Dependence of the density of Hf3TiNb2N6 (P-3m1) on biaxial strain in the (0001) plane

The search determines the biaxial strain in the (0001) plane at which the density of Hf3TiNb2N6 (P-3m1) reaches 10.44 g/cm³ to within 0.01 g/cm³, using PET-OMat-S calculations in UPET 0.3.1. Results are available solely for -0.75, 0, +0.75 and +1.5 %.

Run one, at 0 %, gives 10.59 g/cm³. The value so far is too high. Since stretching a crystal usually lowers its density, the next run uses +0.75 %, which gives 10.51 g/cm³.

By a straight line through the two latest runs, the target lies at about +1.41 %, so +1.5 % is next, giving 10.44 g/cm³. This is within the tolerance of the target, and the search ends.